The task is to find, among 11 crystals of space group F-43m, one with a minimum direct gap of 3.254 eV, give or take 0.200 eV. Each candidate is calculated in turn with PBEsol in Quantum ESPRESSO. These calculations start from structures relaxed with PBE.

The mean atomic mass of each candidate is known in advance, as the table shows:

| candidate | mean atomic mass (u) |
|---|---|
| Zr5SnN8 | 49.1 |
| HgSO4 | 49.4 |
| KAgSiF6 | 32.1 |
| SnSiO4 | 35.1 |
| MoSBr | 69.3 |
| MoTeBr | 101.2 |
| HfSiO4 | 45.1 |
| ZrSiO4 | 30.6 |
| TiSiO4 | 23.3 |
| MgSc4ZnN4F4 | 28.7 |
| MgAl4CdO8 | 26.6 |

The choice of candidates draws on a trend seen in crystals of space group F-43m. There, a higher mean atomic mass mostly goes with a smaller minimum direct gap.

1. Starting with SnSiO4, we get 2.761 eV.
2. The result is too low. The next pick is MgSc4ZnN4F4, with a lower mean atomic mass of 28.7 u. It returns 1.865 eV.
3. The result for MgSc4ZnN4F4 moved away from the target, against the rule of thumb. So the mean atomic mass is not all that counts. The search goes on. Since the result is too low, we moved to a lower mean atomic mass and calculated TiSiO4 (23.3 u), obtaining 4.264 eV.
4. A straight line through the last two results puts the target at a mean atomic mass of about 25.6 u. Of the candidates left, MgAl4CdO8 comes nearest, at 26.6 u. It gives 3.392 eV.

The result falls within the tolerance. This is the crystal the search set out to find.